The task is to find, among 13 crystals that contain scandium, a crystal whose elastic constant C13 is 112 GPa, within 3 GPa. Each candidate is calculated in turn with r2SCAN as implemented in the unnamed plane-wave code. For each candidate, the mean nearest-neighbour distance from earlier calculations is given in the table below.

```
candidate           mean nearest-neighbour distance (Å)
ScTe (NiAs type)                                   2.95
ScAuO2 (R-3m)                                      2.06
ScAl3O6 (R3)                                       1.88
ScIrSi3 (I4mm)                                     2.44
Sc3InN4 (R-3m)                                     2.26
La3ScGe3 (P-6m2)                                   2.96
Sc3GaN4 (P4/mmm)                                   2.17
ScAlIn2O6 (P-6m2)                                  2.00
Sc3GaN4 (R-3m)                                     2.21
LaSc2N3 (P-3m1)                                    2.35
LaSc2S4Br (P4/mmm)                                 2.58
Sc3AlN4 (R-3m)                                     2.18
ScAlGaInO6 (R3)                                    1.96
```

Among crystals that contain scandium, a larger mean nearest-neighbour distance has mostly gone together with a lower elastic constant C13 in earlier results, and the choice of candidates is guided by this.

1. The search begins with Sc3AlN4. Its elastic constant C13 is 93 GPa.
2. Because this is too low, the search moves to ScAlGaInO6, a crystal with a smaller mean nearest-neighbour distance of 1.96 Å. Its result is 127 GPa.
3. A linear estimate from the last two results places the target near a mean nearest-neighbour distance of 2.06 Å. The closest remaining candidate is ScAuO2 (2.06 Å), which yields 113 GPa.

The result for ScAuO2, 113 GPa, is within the tolerance, which completes the search after three runs.